Target: a band gap of 1.2 eV for Ga2TeSe (single layer), within 0.1 eV. Parameter: share of Te replaced by S. Method: PBEsol in the unnamed plane-wave code. Settings other than 0, 33.3, 66.7 and 100 % cannot be run.

A first calculation at 33.3 % yields 1.9 eV.

The value is too high, and the direction of change is not yet known, so a second run is made at 66.7 %, giving 2.2 eV.

The last step went in the wrong direction, so the next run is at 0 %, on the other side. It gives 1.2 eV.

The result is within the tolerance, so no further runs are needed. Total: three runs.